Finding the biaxial strain in the (001) plane that gives ZrHf5N6 (P2/m) a set density

At which biaxial strain in the (001) plane does ZrHf5N6 (P2/m) reach a density of 12.46 g/cm³, within 0.02 g/cm³? r2SCAN calculations in VASP answer this. The search is restricted to the settings -1, 0, +1 and +2 %.

The first run, at 0 %, gives 12.76 g/cm³. Stretching a crystal usually lowers its density. With the value too high, the search moves to +2 %, which gives 12.46 g/cm³. This is within the tolerance of the target, so the search ends.